## The pressure at which Al4SbAs3 (R3m) reaches a given minimum direct gap

The target is a minimum direct gap of 0.80 eV for Al4SbAs3 (R3m), within 0.02 eV. The setting to vary is the pressure. Each run uses PBE in VASP 6.6.1. The available settings are 0, 2, 4 and 8 GPa, and no others.

At 0 GPa, the first run gives 0.61 eV.
Run one used an end setting and came out too low. That leaves settings on one side only. Next is 2 GPa, which gives 0.74 eV.
Right direction, not far enough. We continue to 8 GPa and get 0.99 eV.
A straight line through the last two runs reaches the target at about 3.4 GPa. The nearest available setting is 4 GPa. It gives 0.84 eV.
The search ends without a match. 0.80 eV falls between the results of the neighbouring settings 2 GPa and 4 GPa, but neither is within the tolerance. The closest is 4 GPa, at 0.84 eV. Interpolating in a straight line gives about 3.2 GPa.